Among 10 films with (11-20) faces, we looked for a crystal with an electron affinity of 3.95 eV, within 0.05 eV. Each candidate was calculated separately with PBE in CP2K 2026.2. Before these calculations, the structures were relaxed with PBEsol. We started from the band gap of the candidates, which earlier calculations had already provided, as given below.

```
candidate            crystal structure    film  band gap (eV)
Hg5Te2Se2S(11-20)                  R3m   4.4 Å           1.44
In2SbP(11-20)                     P3m1   4.4 Å           1.60
TiZnO3(11-20)                      R-3   5.1 Å           2.81
LiNbO3(11-20)                      R-3   5.2 Å           3.74
ZnCdHgS3(11-20)                   P3m1   8.0 Å           1.52
GaInAsN(11-20)                    P3m1   7.5 Å           0.60
Al3Ga2Sb2As3(11-20)                R3m   4.2 Å           1.53
InBAs2(11-20)                     P3m1   3.8 Å           0.92
ZnCdO2(11-20)                      R3m   8.4 Å           0.80
WO3(11-20)                      P6/mmm  12.3 Å           0.66
```

Earlier results for films with (11-20) faces showed that those with a larger band gap mostly had a smaller electron affinity, and this guided the choice of candidates.

1. The first candidate was WO3(11-20), whose electron affinity came out at 6.31 eV.
2. With the result too high, we chose LiNbO3(11-20), whose band gap of 3.74 eV was larger. Its calculation gave 3.36 eV.
3. From the last two results, a linear estimate pointed to a band gap of about 3.12 eV. Among the remaining candidates, TiZnO3(11-20) was closest, with 2.81 eV, and its result was 4.05 eV.

No crystal was found. The guiding rule, together with the values obtained so far, narrowed the expected band gap to the range from 2.81 eV to 3.74 eV, yet no candidate left untried lay within it. The nearest value came from TiZnO3(11-20), which gave 4.05 eV.